This section determines the biaxial strain in the (0001) plane that gives AlGa2Sb2As (P3m1) a density of 4.922 g/cm³, within 0.005 g/cm³, from PBEsol calculations in VASP. The available settings are limited to 0, +0.5, +1 and +1.5 %.

The first run, at 0 %, gives 4.997 g/cm³. We know that stretching a crystal usually lowers its density. As the present value is too high, the search continues with +0.5 % and obtains 4.961 g/cm³. From a straight line through the two most recent runs, the target lies at roughly +1.04 %. At +1 %, the closest available setting, we find 4.925 g/cm³. This lies within the tolerance of the target, and the search ends here.